### Finding the biaxial strain in the (0001) plane at which V4InC3 (P6_3/mmc) reaches a target volume per atom

The aim is to find the biaxial strain in the (0001) plane at which V4InC3 (P6_3/mmc) has a volume per atom of 11.655 Å³, within 0.040 Å³. Each run is a PBE calculation in Quantum ESPRESSO 7.5. The available settings are 0, +1.5, +3 and +4.5 %, and runs at any other setting are not possible.

The search begins at +3 %, which gives 11.563 Å³. Value too low. The correction follows from the fact that stretching a crystal usually gives it more volume, so +4.5 % is run next and gives 11.768 Å³. Result: no setting within tolerance. Best available is +3 % at 11.563 Å³. The target of 11.655 Å³ falls between +3 % and +4.5 %, and a linear fit between them gives about +3.7 %.